Which of 11 crystals of three elements has a bulk modulus of 69.50 GPa, within 6.00 GPa? Candidates are calculated one after another with LDA in SIESTA. From previous calculations, the mean nearest-neighbour distance is available for each candidate. These values are given below.

| candidate | mean nearest-neighbour distance (Å) |
|---|---|
| Cd2TeSe (P3m1) | 2.666 |
| ZnCdO2 (P4/mmm) | 2.231 |
| Cu4BrCl3 (P-43m) | 2.288 |
| YAgO2 (R-3m) | 2.082 |
| AlAuTe2 (I-42d) | 2.643 |
| CdAu3Sn (P3m1) | 2.754 |
| NbFeSb (half-Heusler) | 2.542 |
| LiTaO3 (cubic perovskite) | 2.110 |
| TiSnCl6 (Fm-3m) | 2.366 |
| Pb4Te3Se (Pm-3m) | 3.166 |
| GaInSb2 (P4/mmm) | 2.929 |

Earlier results for crystals of three elements show that those with a larger mean nearest-neighbour distance mostly have a lower bulk modulus. This is used to guide the choice of candidates. First, ZnCdO2 is calculated. Its bulk modulus is 182.95 GPa. The result is too high. CdAu3Sn, whose mean nearest-neighbour distance is larger at 2.754 Å, follows and gives 128.49 GPa. Too high. A larger mean nearest-neighbour distance is chosen next, that of Pb4Te3Se (3.166 Å), which yields 51.65 GPa. This is too low, so a crystal with a smaller mean nearest-neighbour distance is taken next: GaInSb2, with 2.929 Å. It gives 63.74 GPa. This crystal is therefore the one that was sought, and the search ends.